At what pressure does NbP (I4_1md) have a minimum optical phonon frequency of 174.10 cm⁻¹, within 0.80 cm⁻¹? This is determined by calculation, using PET-OMAD-S in UPET 0.3.1. Only the settings 0, 3, 6 and 12 GPa are available for calculation.

A first calculation at 0 GPa yields 169.98 cm⁻¹. Starting from an extreme setting produced a value that is too low, so every remaining candidate lies on the opposite side. Running 6 GPa next yields 178.02 cm⁻¹. A straight line through the last two runs reaches the target at about 3.1 GPa. The nearest available setting is 3 GPa, which gives 174.02 cm⁻¹. This is within tolerance of the target, so the search ends after three runs.

For reference, all runs are tabulated below in chronological order.

| pressure (GPa) | min. optical phonon at Γ (cm⁻¹) |
|---|---|
| 0 | 169.98 |
| 6 | 178.02 |
| 3 | 174.02 |